We look for the biaxial strain in the (001) plane that brings the volume per atom of ZnSe (zinc blende) to 22.89 Å³ (tolerance 0.02 Å³), using Stillinger-Weber in LAMMPS. Runs are possible only at -1, -0.5, 0, +0.5 and +1 %.

The first try uses 0 % and yields 22.77 Å³. The current result is too low. It is known that stretching a crystal usually gives it more volume. This points to +0.5 %, which gives 22.88 Å³. The value falls within the tolerance. No further run is needed.